The aim is to find the biaxial strain in the (001) plane giving Ga5Sb2As3 (Cm) a minimum direct gap of 0.239 eV, accurate to 0.004 eV. Each run is a PBE calculation in SIESTA 5.4.2. Before these calculations, all structures had been relaxed using PBEsol. The runs are restricted to -3.6, -2.4, -1.2 and 0 %. No other settings can be used.

We start at 0 %, which gives 0.155 eV. The first run used the setting at one end of the range, and its value came out too low. That leaves only the settings on one side, so −1.2 % is tried next. It gives 0.207 eV.

The linear estimate based on the last two results is about −1.9 %, so the next run is at −2.4 %, the nearest available setting. It gives 0.241 eV. The result lies within the tolerance, which ends the search after three runs.